The question is at which strain along a shortest lattice vector under uniaxial stress the film height of InTeI (single layer) reaches 5.083 Å, within 0.005 Å. Calculations with PBE in GPAW 26.7.0 answer it. Calculations are available only at 0, +0.75, +1.5 and +3 %, so the answer must be chosen from these settings.

Starting at +1.5 % gives 5.028 Å. The result lies below the target, but one run cannot tell which way the setting should move. A run at 0 % gives 5.084 Å. The target of 5.083 Å is thereby reached within the tolerance, after two runs in total.